Adjusting the strain along [001] under uniaxial stress to bring B8SbAsP6 (Amm2) to a target mean nearest-neighbour distance

At what strain along [001] under uniaxial stress does the mean nearest-neighbour distance of B8SbAsP6 (Amm2) reach 1.990 Å, within 0.001 Å? To be settled by GFN1-xTB calculations in tblite 0.8.0. We are restricted to -3.6, -2.4, -1.2 and 0 %. Any other setting cannot be run.

At -3.6 % the result is 1.977 Å.

-2.4 % next, because the value is too low and stretching a crystal usually moves its atoms apart. Result: 1.981 Å.

A straight line through the last two runs reaches the target at about +0.3 %. Nearest available setting is 0 %, which gives 1.990 Å.

This is close enough to 1.990 Å, so the search ends here, after three runs.